The question addressed was at what biaxial strain in the (100) plane the volume per atom of YScInN3 (I4mm) would be 12.67 Å³, with a tolerance of 0.03 Å³. It was answered by a series of PBE calculations in VASP. The calculations were restricted to -3, -2, -1 and 0 %, and no other settings were available.

The first run, at 0 %, gave 13.21 Å³. The current value was too high, and because stretching a crystal usually gives it more volume, the search turned to the side this implied. At -1 % the result was 13.02 Å³. A straight line through the last two results reached the target at about -2.8 %. The nearest available setting was -3 %, which gave 12.65 Å³. The value was within the tolerance, so the search concluded after three runs.